The biaxial strain in the (010) plane is varied until the calculated band gap of ZnHgS2 (Cm) comes within 0.01 eV of 0.80 eV. All runs use PBEsol+D3(BJ) in SIESTA. No settings other than -1.5, -0.75, 0, +0.75 and +1.5 % are accessible to calculation.

The first run, at -0.75 %, gives 0.78 eV.

Since the value is too low and its dependence on the setting is not yet known, a further run is made at -1.5 %. It gives 0.84 eV. No setting was found. The results for -1.5 % and -0.75 % enclose the target of 0.80 eV without either lying within the tolerance. A straight line between them meets the target at about -1.00 %. Of the two, -0.75 % gives the nearer value, 0.78 eV.